The share of V replaced by Ti at which the volume per atom of VWN2 (Imm2) attains 9.604 Å³, to within 0.020 Å³, is to be determined. For this purpose, calculations are carried out with MACE-MPA-0 using MACE 0.3.16. The settings open to calculation are restricted to 0, 33.3, 66.7 and 100 %.

The first run, at 100 %, gives 9.710 Å³.
The first run was made at the outermost setting available, and the value it gave lies above the target. Only settings on one side therefore remain, and the next run is made at 33.3 %, which gives 9.483 Å³.
A straight line drawn through the last two points meets the target at about 69 %. The next run is carried out at the nearest available setting, 66.7 %, with the result 9.597 Å³.
The deviation from the target of 9.604 Å³ is within the tolerance, so the search stops here, after three runs in all.

All runs described in the preceding paragraphs are collected in the following table, in the order in which they were performed.

```
share replaced (%)  volume per atom (Å³)
100                                9.710
33.3                               9.483
66.7                               9.597
```